At what biaxial strain in the (0001) plane does the maximum atomic spin moment of YMoSe3 (P3m1) reach 1.540 μB, within 0.010 μB? We answer this with PBE+D3(BJ) calculations in GPAW 26.7.0. Runs are limited to 0, +1.2, +2.4 and +3.6 %, and no intermediate settings are available.

The first run, at +3.6 %, gives 1.565 μB.
A value that is too high at the outermost setting leaves only one direction for the search. The next run therefore used +2.4 %, and the value obtained was 1.536 μB.
This lies within the tolerance, and the search is complete after two runs in total.